## Data on Ti3Pt3Si2Ge (P-62m): biaxial strain in the (0001) plane and the resulting mean nearest-neighbour distance

The mean nearest-neighbour distance of Ti3Pt3Si2Ge (P-62m) is to be brought to 2.5232 Å, within 0.0020 Å, by adjusting the biaxial strain in the (0001) plane. Each setting is calculated with r2SCAN using VASP. Calculations are available only at the following settings: -1, 0, +1 and +2 %.

At 0 %, the first run yields 2.5030 Å. Because stretching a crystal usually moves its atoms apart, a value that is too low points the search towards +1 %, where the result is 2.5165 Å.

The step was in the right direction but fell short. A run further on, at +2 %, yields 2.5286 Å. Neither +1 % nor +2 %, which are neighbouring settings, gives a result within the tolerance, although the target of 2.5232 Å lies between their values. The better of the pair is +2 %, giving 2.5286 Å. Interpolating linearly, the target would be met at about +1.6 %.

All of the runs mentioned so far are collected below, in the sequence in which they were made.

\begin{tabular}{lr}
\hline
strain (\%) & mean nearest-neighbour distance (Å) \\
\hline
0 & 2.5030 \\
1 & 2.5165 \\
2 & 2.5286 \\
\hline
\end{tabular}